# Choosing the biaxial strain in the (001) plane that gives AlGaO3 (Cm) a target minimum direct gap

The aim is to find the biaxial strain in the (001) plane at which the minimum direct gap of AlGaO3 (Cm) reaches 3.44 eV within 0.02 eV. Each run uses PBEsol in VASP. Only the settings -1.5, -0.75, 0, +0.75 and +1.5 % are available for calculation.

Run 1 is at 0 % and gives 3.26 eV. This value is too low. One run does not show which way to move, so a second run is made at −0.75 %. It gives 3.36 eV. A linear estimate from the last two runs places the target near −1.35 %. The run at −1.5 %, the nearest available setting, gives 3.44 eV. This is within the tolerance. The search is complete.